## Finding the biaxial strain in the (010) plane that gives Mg3Cd4HgSe8 (Pm) a target density

At which biaxial strain in the (010) plane does the density of Mg3Cd4HgSe8 (Pm) come to 5.310 g/cm³, within 0.009 g/cm³? Calculations with LDA in VASP answer the question. The data set contains runs at -2, -1, 0, +1 and +2 % only.

A first run at +2 % returns 5.171 g/cm³.

Because the value is too low and stretching a crystal usually lowers its density, the search chooses 0 % next. That run returns 5.265 g/cm³.

A linear estimate from the last two runs puts the target near -1.0 %. We run at -1 %, the closest setting available, and obtain 5.310 g/cm³.

With this result inside the tolerance, the search is complete.

The table below gives each run in the sequence in which it took place.

| strain (%) | density (g/cm³) |
|---|---|
| 2 | 5.171 |
| 0 | 5.265 |
| -1 | 5.310 |